Calculations with PBEsol in Quantum ESPRESSO are used to find the biaxial strain in the (010) plane at which the volume per atom of AlIn2SbAs2 (Imm2) comes to 29.3 Å³, within 0.1 Å³. Runs are possible at -2.4, -1.2, 0, +1.2 and +2.4 %, and not at any setting in between.

The first run, at -2.4 %, gives 27.5 Å³.

Here the value is too low, and stretching a crystal usually gives it more volume. This points to -1.2 % as the next setting, which yields 27.9 Å³.

A linear estimate from the last two results places the target near +3.0 %, so the next run is at +2.4 %, the closest setting. It gives 29.3 Å³.

This meets the target of 29.3 Å³ within the tolerance, and no further runs are needed.